The task: find the strain along [001] under uniaxial stress at which MgHfTiO5 (Amm2) has a volume per atom of 12.08 Å³, within 0.01 Å³. We calculate with PBEsol in VASP. Runs are available at -3.6, -2.4, -1.2 and 0 % and at no other setting, so the answer must be one of these.

We start with -1.2 % and obtain 12.16 Å³. So far the result is too high. We know that stretching a crystal usually gives it more volume. This points us to -3.6 %, and the run there gives 12.04 Å³.

We fit a straight line to the last two runs and read off about -2.8 %. The run at -2.4 %, nearest to that, gives 12.10 Å³. The target, 12.08 Å³, lies between the results for -3.6 % and -2.4 %, but neither is within the tolerance. The closest is -2.4 %, with 12.10 Å³. A straight line between the two results reaches the target at about -2.8 %.

For reference, the table sets out all the runs so far, from first to last.

| strain (%) | volume per atom (Å³) |
|---|---|
| -1.2 | 12.16 |
| -3.6 | 12.04 |
| -2.4 | 12.10 |